The longitudinal speed of sound of 15 crystals that contain scandium is computed candidate by candidate at the PET-OMAD-S level in UPET until a value of 8.999 km/s within 0.200 km/s is obtained.

The following table gives the mean atomic mass of each candidate, which is known in advance.

| candidate | structure | mean atomic mass (u) |
|---|---|---|
| Sc2Ge | P6_3/mmc | 54.18 |
| ScAlGa | Imma | 47.22 |
| ScAl2GaN4 | P2/m | 28.08 |
| ScAlIn2N4 | R-3m | 44.70 |
| Y2ScAlN4 | R3m | 38.22 |
| ScB3N4 | P-43m | 16.68 |
| Lu2ScIn9 | P-3m1 | 119.02 |
| BaScGeH | P-6m2 | 63.98 |
| Sc3Al3Ga2N8 | Cmm2 | 29.21 |
| Sc2AlGaN4 | P3m1 | 30.33 |
| Sc4BiSb3 | Pm-3m | 94.26 |
| Sc3Al2InN6 | P-1 | 32.31 |
| Y2Sc2AlN5 | R3m | 36.47 |
| YScAl2N4 | R-3m | 30.48 |
| ScAl2In3N6 | P3m1 | 43.95 |

Earlier results for crystals that contain scandium show that a higher mean atomic mass mostly goes with a lower longitudinal speed of sound, and this trend is used to guide the choice of candidates.

The search begins with Sc2AlGaN4, for which a longitudinal speed of sound of 7.708 km/s is calculated. Since this result is too low, a crystal with a lower mean atomic mass is selected next: ScAl2GaN4, with 28.08 u, which gives 9.135 km/s. This result is within the tolerance, so this crystal was identified as the one sought.